There are 12 crystals of space group P3m1 to choose from, and the one wanted has a minimum optical phonon frequency of 51.1 cm⁻¹, to within 4.0 cm⁻¹. Its minimum optical phonon frequency is found by calculations with PBEsol in CP2K 2026.2, done for one candidate after another. The mean atomic mass of each candidate is already known and is listed in the table below.

| candidate | mean atomic mass (u) |
|---|---|
| SrAlSnH | 58.6 |
| Al3SbAsP | 51.4 |
| Al2InSb3 | 89.0 |
| YAlN2 | 36.0 |
| SiGe3 | 61.5 |
| SrGaGeH | 57.7 |
| ScInO3 | 41.6 |
| TaGe2B | 84.3 |
| SiPb3 | 162.4 |
| SiSn3 | 96.1 |
| SiGe5 | 65.2 |
| Si6GeSn5 | 69.6 |

Among crystals of space group P3m1, the minimum optical phonon frequency has mostly been found to decrease as the mean atomic mass becomes higher in earlier results, so this helped decide which candidate to try next.

The first candidate is YAlN2, and its minimum optical phonon frequency comes out as 169.9 cm⁻¹.

The result lies above the target, so SiSn3 is tried next, as its mean atomic mass is higher (96.1 u). It gives 34.5 cm⁻¹.

A straight line through the two latest results points to a mean atomic mass near 88.7 u. The remaining candidate closest to this is Al2InSb3 (89.0 u). The calculation yields 39.1 cm⁻¹.

This is too low, so the next candidate has a lower mean atomic mass: Si6GeSn5, with 69.6 u. It gives 32.4 cm⁻¹.

The result for Si6GeSn5 moved away from the target, against the rule of thumb, so the mean atomic mass is not all that counts. The search goes on from here. Since the result is below the target, a crystal with a lower mean atomic mass is chosen next. This is SrGaGeH, whose mean atomic mass is 57.7 u, and it gives 117.2 cm⁻¹.

The last two results give a straight line. The target lies at a mean atomic mass of about 67.0 u. Of the candidates left, SiGe5 is closest (65.2 u). It gives 53.1 cm⁻¹.

With this value inside the tolerance, this crystal is the one that was looked for.